At which biaxial strain in the (0001) plane does InAgAsCl (P3m1) have a mean nearest-neighbour distance of 2.565 Å, within 0.001 Å? This is determined with r2SCAN calculations in VASP 6.6.1. Calculations can be set up at -2, -1, 0, +1 and +2 % and at no other settings.

At 0 %, the result is 2.554 Å. The current value is too low, and stretching a crystal usually moves its atoms apart. The search therefore moves to +2 %. The result there is 2.565 Å. That meets the target within the tolerance. The search stops here after two runs.